## Which strain along [001] under uniaxial stress gives ZnTe (zinc blende) the wanted transverse strain

Search log for ZnTe (zinc blende): which strain along [001] under uniaxial stress gives a transverse strain of -0.25 %, with a tolerance of 0.05 %? Each point is an RPBE calculation in GPAW. Available settings for the runs: -1.6, -0.8, +0.8 and +1.6 %, and no others.

The search starts at -0.8 %, which gives 0.27 %. Because a crystal that is stretched in one direction usually shrinks across it, a value that is too high means stepping toward +0.8 %. Result: -0.26 %.

This meets the tolerance. Search finished. Exactly -0.25 % would correspond to about +0.770 %, interpolated between runs.